The question is which of 12 crystals that contain aluminium has a band gap of 0.9 eV, to within 0.1 eV. We answer it with PBEsol calculations in GPAW, one candidate at a time. The following table gives the formation energy of each candidate as obtained in earlier calculations.

\begin{tabular}{lr}
\hline
candidate & formation energy (eV/atom) \\
\hline
BaAl9Fe2 (P6/mmm) & -0.33 \\
SrZrAl2O6 (R32) & -3.07 \\
Al10Sb5As2P3 (Pm) & -0.27 \\
Al4SbAs2P (Aem2) & -0.36 \\
CeAl2Ir2 (I4/mmm) & -0.69 \\
Al5In3Sb4As2P2 (Cm) & -0.20 \\
Al3CuAg (P2/m) & -0.06 \\
Ti8Al4CN3 (P-3m1) & -1.14 \\
Zn4AlGaAg2Se8 (Amm2) & -0.57 \\
CaZrAl2O6 (P4/mmm) & -2.99 \\
NaAlTe2 (I4/mcm) & -0.65 \\
AlSbO4 (P3\_221) & -1.89 \\
\hline
\end{tabular}

Earlier results for crystals that contain aluminium show that those with a higher formation energy mostly have a smaller band gap, and this trend guides the choice among the candidates.

The first candidate, AlSbO4, gives 2.8 eV.

Since the result is too high, the next candidate has a higher formation energy. For Al5In3Sb4As2P2 (-0.20 eV/atom), we obtain 0.5 eV.

A linear estimate from the last two points suggests a formation energy near -0.49 eV/atom. The closest remaining candidate is Zn4AlGaAg2Se8, at -0.57 eV/atom, giving 0.8 eV.

This crystal meets the requirement, and no further candidates need checking.